One candidate at a time, the electron affinity of 10 films that contain nickel is calculated with PBE in VASP until one lies within 0.100 eV of 4.004 eV. The table below lists the mean nearest-neighbour distance for each candidate, taken from earlier calculations.

\begin{tabular}{lrrr}
\hline
candidate & crystal structure & film & mean nearest-neighbour distance (Å) \\
\hline
NiAs2O6(11-20) & P-31m & 7.3 Å & 1.820 \\
LiNiO2(100) & C2/m & 4.8 Å & 1.846 \\
TiNiO3(0001) & R-3 & 13.8 Å & 1.894 \\
Zn2NiO3(110) & – & 10 Å, Ni at the surface & 1.926 \\
ZrHfNi2Sn2(11-20) & R3m & 4.3 Å & 2.495 \\
SrTiNi2Sb2(11-20) & R3m & 6.5 Å & 2.528 \\
LiNiIO6(11-20) & P312 & 9.9 Å & 1.877 \\
HfNiSn(110) & half-Heusler & 4.3 Å & 2.495 \\
TiNiSi(110) & half-Heusler & 7.9 Å & 2.339 \\
MgNiO2(10-10) & R-3m & 3.5 Å & 1.991 \\
\hline
\end{tabular}

For films that contain nickel, earlier results point to a link: a larger mean nearest-neighbour distance usually comes with a smaller electron affinity. The search uses this as a guide.

The first candidate is TiNiO3(0001), with an electron affinity of 6.786 eV. With the result too high, ZrHfNi2Sn2(11-20) is chosen for its larger mean nearest-neighbour distance of 2.495 Å. It yields 3.817 eV. Too low. Next comes MgNiO2(10-10), whose mean nearest-neighbour distance is smaller, at 1.991 Å, and its result is 4.313 eV. The last two results, joined by a straight line, point to a mean nearest-neighbour distance near 2.305 Å. Next is TiNiSi(110), whose mean nearest-neighbour distance of 2.339 Å is closest, and it gives 3.955 eV. Here the search stops, since this crystal meets the target within the tolerance.